Finding the thickness of a film with (010) faces that gives CuAgS (Cmcm) the wanted band gap

This memo describes a search for the thickness of a film with (010) faces at which CuAgS (Cmcm) has a band gap of 1.318 eV, within 0.040 eV. Each run is a calculation with PBE+D3(BJ) in SIESTA. All calculations used structures that had been relaxed beforehand with PBE. Runs are possible at 3.4, 6.8, 10.3 and 13.7 Å and at no other setting.

A first run at 10.3 Å gives 0.561 eV.
Since the result is too low and the direction is not known from a single run, we try 13.7 Å. This gives 0.539 eV.
The direction was wrong. A run on the other side, at 3.4 Å, gives 1.321 eV.
That is within the accepted range of the target, so the search finishes here.

A complete record of the runs, kept in the order in which they were made, is given below.

| thickness (Å) | band gap (eV) |
|---|---|
| 10.3 | 0.561 |
| 13.7 | 0.539 |
| 3.4 | 1.321 |